I want to find the pressure at which Bi2SeO2 (I4/mmm) has a volume per atom of 18.411 Å³, within 0.050 Å³. For this I use PBE in VASP. Runs are possible at 0, 1.5, 3 and 4.5 GPa, and at no other settings.

Starting at 1.5 GPa, I find 18.763 Å³. The current result is too high. I use the fact that pressure lowers the volume per atom, so 4.5 GPa is the natural next step. It gives 18.145 Å³. The linear estimate from the last two runs is about 3.2 GPa. The nearest setting I can use is 3 GPa, and there I obtain 18.440 Å³. The result lies within the tolerance of the target, so I am done after three runs.